Ionisation energy across films with (11-20) faces

Among 10 films with (11-20) faces, I searched for one with an ionisation energy of 5.66 eV, within 0.09 eV. The calculations used PBEsol in Quantum ESPRESSO 7.5, one candidate per run. Earlier calculations give the band gap of each candidate. Here they are:

| candidate | crystal structure | film | band gap (eV) |
|---|---|---|---|
| MgCd2O3(11-20) | P3m1 | 3.4 Å | 1.758 |
| CsRb3CuIrC4(11-20) | P3m1 | 5.5 Å | 0.442 |
| Zn3Te2S(11-20) | P3m1 | 4.1 Å | 2.570 |
| KSn2AsBr2(11-20) | P-6m2 | 8.3 Å | 0.510 |
| GaBSbAs(11-20) | R3m | 7.7 Å | 0.548 |
| Ca2IN(11-20) | R-3m | 7.5 Å | 1.391 |
| AlGaIn3P5(11-20) | R3m | 8.1 Å | 1.294 |
| GeSnTeS(11-20) | R3m | 4.1 Å | 1.008 |
| Li2CdGe2Sn(11-20) | R3m | 4.5 Å | 0.179 |
| ZnCdSe2(11-20) | P3m1 | 4.1 Å | 2.389 |

Among films with (11-20) faces, a larger band gap mostly goes with a higher ionisation energy. That is what earlier results show. It guided my choice here.

1. The search began with GeSnTeS(11-20). That gives 4.85 eV.
2. This falls short. Ca2IN(11-20) has a larger band gap, 1.391 eV, so I tried it next. It gives 3.50 eV.
3. The rule of thumb doesn't hold for Ca2IN(11-20). Its result moved away from the target, so band gap is not the whole story. To bring the result up, a crystal with a larger band gap is needed, and Zn3Te2S(11-20), with a band gap of 2.570 eV, gives 5.60 eV.

That matches the target of 5.66 eV. The search ends with this crystal, after three runs.